I search 13 crystals that contain indium for a Debye temperature of 356.88 K, within 20.00 K, calculating each candidate in turn with MACE-MPA-0+D3(BJ) in MACE. The candidates and their known mean atomic mass are as follows.

\begin{tabular}{lrr}
\hline
candidate & structure & mean atomic mass (u) \\
\hline
InAgTeS & P1 & 96 \\
GaInAs2 & P-4m2 & 84 \\
InN & wurtzite & 64 \\
GaIn3Cu4O8 & C2/m & 50 \\
Al2In2Bi3P & Pmm2 & 118 \\
Sc2AlGaIn2N6 & Pm & 42 \\
ScInCdO4 & R3m & 48 \\
Sc2AlInN4 & Pmmm & 36 \\
Y2GaInO6 & P-6m2 & 46 \\
In4SbAsP2 & P-42m & 90 \\
ScInO3 & R-3c & 42 \\
Y2ScInN4 & P2/m & 49 \\
ScGaIn2O6 & R3 & 44 \\
\hline
\end{tabular}

For crystals that contain indium, earlier results link a higher mean atomic mass to a lower value of Debye temperature in most cases. I pick candidates with this in mind.

First I calculate ScInO3 and get 424.36 K.

That is too high, so I take a crystal with a higher mean atomic mass next: GaIn3Cu4O8, whose mean atomic mass is 50 u. It gives 341.60 K.

This crystal meets the target, and I end the search.